The task is to locate the pressure for which the lattice parameter a of HgSiN2 (P3m1) equals 3.0452 Å, with a tolerance of 0.0030 Å. All runs use r2SCAN in the unnamed code. Because the runs were restricted to 0, 2.5, 5, 7.5 and 10 GPa, intermediate settings are not considered here.

For the first run, at 0 GPa, the value obtained is 3.1002 Å. Given that pressure usually shortens the lattice parameters, and that the present value is too high, the setting 2.5 GPa follows. Its result is 3.0811 Å.

Drawing a straight line through the two most recent results puts the target near 7.2 GPa. The closest setting that can be used, 7.5 GPa, yields 3.0466 Å. This lies within the tolerance, and the search ends.